We look among 17 crystals of two elements for one whose band gap equals 8.254 eV to within 0.300 eV. Each candidate in turn receives an HSEsol calculation in VASP 6.6.1. All structures enter these calculations after a prior relaxation with PBE.

The table below gives the known mean atomic mass of each candidate.

```
candidate     structure  mean atomic mass (u)
Sb3As              R-3m                 110.1
SnO2             P6_222                  50.2
TaN           rock salt                  97.5
Mg2Ge      antifluorite                  40.4
MgF2           fluorite                  20.8
WS3              P4/nmm                  70.0
Si5Ge3               Pm                  44.8
LaF3          ReO3 type                  49.0
SiGe3               R3m                  61.5
SnO2                I-4                  50.2
HfO2             Pca2_1                  70.2
GaN            wurtzite                  41.9
AlSb        zinc blende                  74.4
Si5Ge              Pmma                  35.5
SiC         zinc blende                  20.0
HgSe        zinc blende                 139.8
InSb        zinc blende                 118.3
```

The choice of the next candidate follows a trend seen in earlier results for crystals of two elements: a higher mean atomic mass mostly comes with a smaller band gap.

1. We take Si5Ge3 first and obtain a band gap of 0.751 eV.
2. The value lies below the target. We therefore choose MgF2, with a lower mean atomic mass of 20.8 u, and obtain 8.220 eV.

Here the result agrees with the target of 8.254 eV, which identifies this crystal as the one sought.